Among 14 crystals that contain carbon, the one with a minimum direct gap of 4.1 eV is to be found, to within 0.2 eV. The candidates are calculated one at a time in FLEUR MaX-R8.1 with PW91. A different method, PBEsol, had been used to relax the crystal structures before these calculations were made. The following table lists the mean atomic mass of each candidate, which is already known.

```
candidate     structure  mean atomic mass (u)
Be2C       antifluorite                 10.01
MgAl2C2           P-3m1                 20.46
Ca6P2TeC         P4/mmm                 44.20
CO2              P3_121                 14.67
HfSiC2           P6_3mc                 57.65
TiC         zinc blende                 29.94
ZrSiC2           P6_3mc                 35.83
Ca6TeCN2         P4/mmm                 40.81
CO2            P4_12_12                 14.67
SnC              P6_3mc                 65.36
SnC            wurtzite                 65.36
HfC         zinc blende                 95.25
Si4SnC5             I-4                 29.11
SnC         zinc blende                 65.36
```

For crystals that contain carbon, the mean atomic mass and the minimum direct gap have mostly moved in opposite directions in earlier results: a higher mean atomic mass went with a smaller minimum direct gap. The next candidate is chosen on this basis. The calculation is first made for HfSiC2, giving 1.1 eV. This result is too low, so a crystal with a lower mean atomic mass is chosen next: MgAl2C2, whose mean atomic mass is 20.46 u. It gives 3.0 eV. The result lies below the target. For this reason Be2C is taken next, as its mean atomic mass is lower (10.01 u). A value of 4.2 eV is obtained. The crystal that was sought has thus been found.